### Volume per atom as a selection criterion for crystals of space group Pm that contain oxygen

The aim is to identify which of 10 crystals of space group Pm that contain oxygen has a volume per atom of 16.15 Å³ within 0.20 Å³. Candidates are calculated one after another with PBE in VASP.

For all candidates, the mean atomic mass is available in advance, as listed below.

\begin{tabular}{lr}
\hline
candidate & mean atomic mass (u) \\
\hline
MgCdCo2O4 & 39.8 \\
WSiO5 & 41.7 \\
La3LuO6 & 68.8 \\
ZrSi3O8 & 25.3 \\
Zr2SiGeO8 & 34.3 \\
TaBiP2O10 & 43.7 \\
Ta3SbO10 & 58.9 \\
Zr3TiTe2O6 & 56.1 \\
Sr2CaMgC4O12 & 24.0 \\
Li8H6BrClO6 & 12.4 \\
\hline
\end{tabular}

Candidates are selected using a trend found in earlier results for crystals of space group Pm that contain oxygen: those with a higher mean atomic mass mostly have a larger volume per atom. The search starts with Sr2CaMgC4O12, which gives 12.15 Å³. The last result falls short of the target. A candidate with a higher mean atomic mass is therefore calculated: Ta3SbO10 (58.9 u), which yields 14.13 Å³. A higher mean atomic mass is sought in the next candidate because the last result lies below the target. This leads to La3LuO6, with 68.8 u, which gives 16.02 Å³. This is within the tolerance around the target of 16.15 Å³, so this crystal is the one sought. The search is ended after three runs.